**Screening of crystals of two elements for a wanted band gap**

A band gap of 3.471 eV, to within 0.200 eV, is the aim of a search among 11 crystals of two elements. Candidates are calculated one at a time with PBE+SOC in GPAW 26.7.0. Relaxation of the structures had been carried out beforehand with PBE. The mean atomic mass of each candidate is already known and is listed below.

| candidate | structure | mean atomic mass (u) |
|---|---|---|
| Mg2Sn | antifluorite | 56 |
| TiO2 | P4_2/mnm | 27 |
| HfO2 | P4_2/mnm | 70 |
| WMo | CsCl type | 140 |
| MoP | WC type | 63 |
| SiO2 | Fd-3m | 20 |
| Y2O3 | P-3m1 | 45 |
| Nb5Sn3 | I4/mcm | 103 |
| ZrO2 | P4_2/mnm | 41 |
| TaW | Cmmm | 182 |
| SnO2 | Fd-3m | 50 |

Earlier results for crystals of two elements indicate that a higher mean atomic mass mostly comes with a smaller band gap, and the candidates are chosen with this in mind. For SiO2, taken first, the band gap is found to be 5.400 eV. As the value is too high, MoP is calculated next, its mean atomic mass being higher at 63 u. The result is 0.000 eV. A straight line through the last two results places the target at a mean atomic mass of about 35 u. Of the remaining candidates, ZrO2 comes nearest (41 u) and gives 3.539 eV. This crystal matches the target of 3.471 eV, and the search is stopped.